Finding the share of S replaced by Se that gives SiS2 (CdI2 type) a chosen volume per atom

Our task is to find the share of S replaced by Se at which SiS2 (CdI2 type) has a volume per atom of 22.121 Å³, within 0.090 Å³. Calculations with rVV10, run in VASP, will answer it. The choice is restricted to 0, 25, 50, 87.5 and 100 %, since these are the only settings at which a run can be made.

Starting at 100 %, we find 22.390 Å³. Starting at an end of the range gave a value that was too high. That leaves a single direction to search in, and the next choice is 50 %. It yields 20.563 Å³.

By a straight-line estimate from the two latest runs, we need about 93 %. The closest setting is 87.5 %, which gives 21.948 Å³. No available setting meets the tolerance. The neighbours 87.5 % and 100 % bracket 22.121 Å³, yet both miss it by too much. The best we can offer is 87.5 %, which gives 21.948 Å³. Interpolating linearly between them puts the target at roughly 92 %.